Calculations with r2SCAN in VASP 6.6.1, done one candidate at a time, were used to find which of 11 crystals that contain palladium has a density of 8.144 g/cm³, within 0.200 g/cm³.

For guidance, the known mean atomic mass of every candidate is listed below.

\begin{tabular}{lr}
\hline
candidate & mean atomic mass (u) \\
\hline
Cu3Pd3Sn2 (R-3m) & 93.41 \\
Pd4Sb4TeSe3 (R3) & 106.44 \\
Zr3Pd5 (P4/mmm) & 100.72 \\
SmGa3Pd (I-4m2) & 93.19 \\
NiPdGe4 (R-3m) & 75.94 \\
PdPt3SiGe (Pmma) & 132.06 \\
Au2Pd10SeS (I4/mmm) & 112.08 \\
CoPd3Te2S2 (P3m1) & 87.19 \\
VPdTe2S2 (P2/m) & 79.45 \\
BaPd3O4 (Cmmm) & 65.07 \\
NiPd2RuSi4 (Pm) & 60.62 \\
\hline
\end{tabular}

Previous results for crystals that contain palladium say that a higher mean atomic mass mostly means a higher density, at least within this group. The search relies on that. The first run, for Au2Pd10SeS, gives 11.655 g/cm³. That is above target. Next is VPdTe2S2, with a lower mean atomic mass of 79.45 u. Result: 5.917 g/cm³. Linear estimate from the last two points: mean atomic mass about 92.11 u. Nearest candidate left: SmGa3Pd at 93.19 u. Result: 8.040 g/cm³. That is close enough to 8.144 g/cm³ to be within the tolerance, so this crystal is the one sought.